Screening crystals that contain tungsten for a target formation energy

This study searches among 13 crystals that contain tungsten for one with a formation energy of 0.28 eV/atom, to within 0.04 eV/atom, calculating candidates one by one with PBE in VASP. Each candidate's mean atomic mass, which is already available, is given in the table below.

| candidate | structure | mean atomic mass (u) |
|---|---|---|
| W3Mo | Cu3Au type | 161.9 |
| TiIn6W | C2/m | 115.1 |
| WSnS5 | I4mm | 66.1 |
| W2MoSi6 | C222 | 70.2 |
| Hf2W2C3 | R-3m | 108.7 |
| WMoO6 | Pmma | 47.0 |
| ZrWS4 | C2 | 67.2 |
| HfNbWC3 | P3m1 | 81.9 |
| TaWMo2As2P2 | Pm | 96.1 |
| HfVWC3 | P3m1 | 74.9 |
| TaW2MoC4 | Pmm2 | 86.6 |
| V5W3Ge | Fmm2 | 97.7 |
| WMo7 | P2/m | 106.9 |

Among crystals that contain tungsten, a higher mean atomic mass has mostly gone together with a higher formation energy in earlier results, and the search uses this as a guide. For Hf2W2C3, the first candidate, the result is -0.26 eV/atom. The value is below the target. The next candidate therefore has a higher mean atomic mass: TiIn6W, at 115.1 u, gives 0.27 eV/atom. That value is close enough to the target of 0.28 eV/atom, so this crystal is the one sought.